The target is a mean nearest-neighbour distance of 2.3177 Å for CuCl (wurtzite), with a tolerance of 0.0010 Å, and the setting to be varied is the biaxial strain in the (0001) plane. The calculations are done with SevenNet-l3i5 in SevenNet 0.13.0. For this question, the available settings are -1, -0.5, 0, +0.5 and +1 %. Runs at any setting in between cannot be made.

At 0 %, the first run gives a value of 2.3282 Å. So far the value is too high. Since stretching a crystal usually moves its atoms apart, the next setting should lie on the side that corrects this, and -1 % was chosen. It gave 2.3170 Å. This is within the tolerance, and the search ends here after two runs.